The question is which share of Mg replaced by Hg brings the volume per atom of MgTe (zinc blende) to 34.2 Å³, within 0.1 Å³. Calculations with PBEsol in GPAW answer it. The available settings are 0, 25, 50, 75 and 100 %. No others can be run.

The first run, at 25 %, gives 33.6 Å³.

That is too low. The direction is not yet clear, so a second run follows at 0 %. It gives 33.3 Å³.

The linear estimate from the last two runs is about 75 %. The closest setting on offer is 75 %. The result is 34.2 Å³.

This meets the target of 34.2 Å³ within the tolerance. The search stops after three runs.